Value of pressure giving a required minimum direct gap for SiO2 (Cc)

Sought: the pressure at which SiO2 (Cc) has a minimum direct gap of 6.75 eV, within 0.02 eV. Calculated with r2SCAN in GPAW. Geometries come from a prior relaxation with PBEsol. No settings other than 0, 2, 4 and 6 GPa are available for runs.

A first run at 0 GPa yields 6.29 eV.

The result of the first run, made at an end of the range, is too low. Only settings on one side are left, and 4 GPa comes next, giving 6.65 eV.

By a straight line through the last two runs, the target lies near 5.1 GPa. At 6 GPa, the nearest available setting, the result is 6.74 eV.

The result is within the tolerance, and the search stops.